## Selecting among crystals that contain silicon by minimum direct gap

To find which of 10 crystals that contain silicon reaches a minimum direct gap of 5.3 eV within 0.1 eV, the candidates are calculated one after another with VASP 6.6.1 at the r2SCAN level. The geometries entering these calculations stem from an earlier relaxation with PBE.

The following table records the mean atomic mass, already known for every candidate.

| candidate | structure | mean atomic mass (u) |
|---|---|---|
| Si5PbN8 | Pm | 33 |
| TiSi3O8 | P3m1 | 22 |
| TiSiN2O | Cc | 24 |
| Si3N4 | P31c | 20 |
| Si4PbC5 | P3m1 | 38 |
| SiSn3O8 | R-3 | 43 |
| Si2GeN4 | Cc | 26 |
| SiGe2Sn3C6 | Cm | 50 |
| Si5Ge | P3m1 | 36 |
| SiGePbO6 | P2 | 45 |

For crystals that contain silicon, earlier results show that the mean atomic mass and the minimum direct gap mostly move in opposite directions, with a higher mean atomic mass usually coinciding with a smaller minimum direct gap, and the search made use of this.

The first candidate is Si4PbC5, whose minimum direct gap comes out as 1.2 eV. Too low a result leads next to Si3N4, whose mean atomic mass of 20 u is lower, and the calculation gives 5.3 eV. This value matches the target of 5.3 eV within the tolerance, so this crystal is the one sought.